### Finding the biaxial strain in the (001) plane that gives WO3 (ReO3 type) a target band gap

The target here is a band gap of 1.09 eV for WO3 (ReO3 type), accepted within 0.01 eV. Runs at different values of the biaxial strain in the (001) plane are calculated with TASK in GPAW until one meets it. The calculations start from structures that were relaxed earlier with r2SCAN. Only the settings 0, +0.8, +1.6 and +2.4 % can be computed.

The starting point is 0 %, and the result there is 1.27 eV. Because the first run was made at an extreme setting and came out too high, every remaining choice lies on one side of it. The workflow therefore moves to +0.8 %, and this run returns 1.21 eV. From the last two runs, a linear estimate puts the target at about +2.40 %. The run is made at +2.4 %, the nearest available setting, and gives 1.09 eV. The search is complete after three runs, because this value is within the tolerance.